**Matching a wanted band gap among crystals that contain nitrogen**

The goal is a crystal with a band gap of 2.4 eV, within 0.1 eV, from a pool of 11 crystals that contain nitrogen. Calculations with HSE06@PBE, run in GPAW 26.7.0, check the candidates one by one. These calculations start from structures that had already been relaxed with PBE.

The following table lists the known mean atomic mass of each candidate.

\begin{tabular}{lrr}
\hline
candidate & structure & mean atomic mass (u) \\
\hline
Sn3N4 & P31c & 58.88 \\
Y2Si3N4O3 & P-42\_1m & 30.51 \\
ZnSiN2 & R3m & 30.37 \\
Al3As2N & I-4m2 & 40.80 \\
Ga6AsN5 & P31m & 46.94 \\
NaNO2 & Imm2 & 17.25 \\
Al3Ga3In2N8 & Cm & 39.49 \\
Y2In3BN6 & Cm & 51.43 \\
AlGa5N6 & R3 & 38.30 \\
AlGa2B3P3N3 & P31m & 27.82 \\
InAlN2 & Pmn2\_1 & 42.45 \\
\hline
\end{tabular}

Earlier results for crystals that contain nitrogen show that those with a higher mean atomic mass mostly have a smaller band gap. This guides the choice of the next candidate.

1. The first candidate is Sn3N4, with a band gap of 1.2 eV.
2. The result is too low. Aiming higher, we pick a candidate with a lower mean atomic mass, namely Y2In3BN6 with 51.43 u, and obtain 1.2 eV.
3. That is too low, so the next candidate should have a lower mean atomic mass: Al3Ga3In2N8, at 39.49 u. It gives 2.4 eV.

That matches the target of 2.4 eV within the tolerance, so the search ends with this crystal.